We want to find the shear strain between [100] and [001] at which TiO2 (P4_2/mnm) has a mean nearest-neighbour distance of 1.9224 Å, to within 0.0007 Å, using LDA calculations in GPAW. Calculations are available only at the following settings: 0, +1.5, +3 and +4.5 %.

The first run, at 0 %, gives 1.9317 Å. Starting at the limit of the range, the first run gave too high a value. The remaining settings all lie on one side of it. Of these, +3 % comes next. Its run gives 1.9226 Å. That is close enough to the target of 1.9224 Å, and the search stops.